Data for crystals of three elements: locating a given maximum zone-centre phonon frequency without LO shift

The aim is to find which of 9 crystals of three elements has a maximum zone-centre phonon frequency without LO shift of 644 cm⁻¹, to within 20 cm⁻¹. The maximum zone-centre phonon frequency without LO shift is calculated with PET-OMAD-S in UPET, one candidate at a time. Known values of mean atomic mass for the candidates are as follows.

| candidate | structure | mean atomic mass (u) |
|---|---|---|
| Ti3Ta3Si4 | Amm2 | 79.88 |
| NbWMo2 | Pm | 117.16 |
| Ta2WSi6 | C222 | 79.36 |
| Sr2FeH6 | Fm-3m | 26.35 |
| LaScPb | I4/mmm | 130.36 |
| Pb3Te2S | P-3m1 | 151.48 |
| Si4GeSn | Cm | 50.61 |
| LaAlGe | P-6m2 | 79.51 |
| BaSnO3 | cubic perovskite | 60.81 |

In earlier results for crystals of three elements, a lower maximum zone-centre phonon frequency without LO shift was mostly found where the mean atomic mass was higher. This relation, limited to crystals of three elements, is used to select candidates. The search starts with NbWMo2, which gives 258 cm⁻¹. This is too low, so the next candidate has a lower mean atomic mass: LaAlGe, with 79.51 u. It gives 340 cm⁻¹. The result is below the target, which points to a crystal with a lower mean atomic mass. Si4GeSn, whose mean atomic mass is 50.61 u, gives 488 cm⁻¹. Too low, so the search moves to a lower mean atomic mass. Sr2FeH6, at 26.35 u, yields 1658 cm⁻¹. The search ends here without a result. By the rule applied and the data gathered, the mean atomic mass of the wanted crystal ought to lie between 26.35 u and 50.61 u. No remaining candidate has a value in this window. The closest approach was 488 cm⁻¹, for Si4GeSn.